## Finding the biaxial strain in the (001) plane at which In3As2P (I-4m2) has a desired maximum zone-centre phonon frequency without LO shift

Calculations with PBEsol in GPAW were used to locate the biaxial strain in the (001) plane at which the maximum zone-centre phonon frequency without LO shift of In3As2P (I-4m2) came to 292.4 cm⁻¹, within 1.0 cm⁻¹. Only the settings -1.5, 0, +1.5 and +3 % were available for the calculations.

At 0 %, the initial run resulted in 298.5 cm⁻¹.

The first value was too high. To find the direction of change, a run at -1.5 % was added, yielding 306.8 cm⁻¹.

A linear estimate from the last two runs placed the target near +1.1 %. The run at +1.5 %, the closest available setting, yielded 292.7 cm⁻¹.

This value fell within the tolerance, so the search was concluded after three runs.